## Setting the strain along [010] under uniaxial stress to match a wanted volume per atom for FeNi3B2 (Fmm2)

The question here is at which strain along [010] under uniaxial stress the volume per atom of FeNi3B2 (Fmm2) reaches 8.92 Å³, within 0.01 Å³. We answer it with PET-OMat-S calculations in UPET 0.3.1. Only the following settings are available for runs: 0, +1, +2 and +3 %.

To begin, we calculate at 0 %. The result is 8.81 Å³. So far the value is too low, and stretching a crystal usually gives it more volume. That points to +1 % as the next setting, and it gives 8.85 Å³. From the last two runs, a linear estimate lands at about +2.8 %. The closest setting we have is +3 %. There the value is 8.92 Å³. Since the value is within the tolerance, the workflow stops at this point.